This search asks at which pressure AlBAsN (Pmm2) reaches a lattice parameter c of 4.8531 Å, within 0.0100 Å. CP2K 2026.2 with LDA supplies the values. The available runs use 0, 4, 8 and 12 GPa, and nothing lies in between.

The search begins at 12 GPa, which gives 4.7860 Å. So far the value is too low. We know that pressure usually shortens the lattice parameters. This points to 4 GPa as the next setting, and it yields 4.9189 Å.

The last two runs, joined by a straight line, point to about 8.0 GPa. At 8 GPa, the nearest available setting, we find 4.8501 Å. This lies within the tolerance, so the search stops after three runs.